Selection from point defects in crystals that contain selenium by change in volume per atom

Among 11 point defects in crystals that contain selenium, one with a change in volume per atom of 1.38 % to within 0.08 % was sought. Candidates were calculated one at a time with MACE-MPA-0+D3(BJ) in MACE 0.3.16.

From earlier calculations, the distance to the site's neighbours is already known for every candidate. These values are collected below.

```
candidate,crystal structure,defect,mean distance to neighbours (Å)
GaTlSeS,P3m1,"I-doped, cell of 32 atoms",2.768
W2Te2SeS,P3m1,"As-doped, cell of 24 atoms",2.529
Bi3SbTe5Se,R3m,"I-doped, cell of 40 atoms",3.196
In3AgP2Se2,P-4m2,"Cd-doped, cell of 32 atoms",2.567
Zn6SeS5,P3m1,"Al-doped, cell of 36 atoms",2.279
Sn4Se7S,P3m1,"I-doped, cell of 36 atoms",3.090
MgCd3Se2S2,P3m1,"Au-doped, cell of 32 atoms",2.587
InCuSe2,I-42d,"Tl-doped, cell of 32 atoms",2.705
Zn2SeS,P3m1,5.56% Li,2.415
Mo2SeS3,P-3m1,"Sb-doped, cell of 36 atoms",2.732
Ga8Se5S3,P3m1,4.17% Si,2.377
```

Among point defects in crystals that contain selenium, a larger distance to the site's neighbours has mostly gone with a larger change in volume per atom in earlier results, and the choice of candidates follows this trend.

First in line is Ga8Se5S3 with 4.17% Si, yielding -0.67 %. Below target. Next is I-doped Sn4Se7S, chosen for its larger distance to the site's neighbours (3.090 Å), with the result 2.10 %. Too high. A crystal with a smaller distance to the site's neighbours is chosen, I-doped GaTlSeS (2.768 Å), and gives -0.12 %. Based on the results so far and the rule guiding the search, the sought crystal should have a distance to the site's neighbours between 2.768 Å and 3.090 Å. None of the untried candidates falls in this interval, so the search ended without a match after three runs. The closest result was that of I-doped Sn4Se7S, at 2.10 %.